**The pressure that gives AlBSbP (P3m1) a chosen volume per atom**

For AlBSbP (P3m1), the volume per atom depends on pressure. The aim is a value of 18.304 Å³, within 0.100 Å³. The calculations are done with PBEsol in VASP. The settings at which a calculation may be performed are restricted to 0, 3, 6, 9 and 12 GPa.

The first result is 19.339 Å³. It comes from the run at 0 GPa. So far the result was too high. It is known that pressure lowers the volume per atom. That pointed to 3 GPa as the next setting. The run gave 18.750 Å³. A linear estimate puts the target near 5.3 GPa. The nearest setting available is 6 GPa. There the result is 18.242 Å³. The target is met within the tolerance. That ends the search after three runs.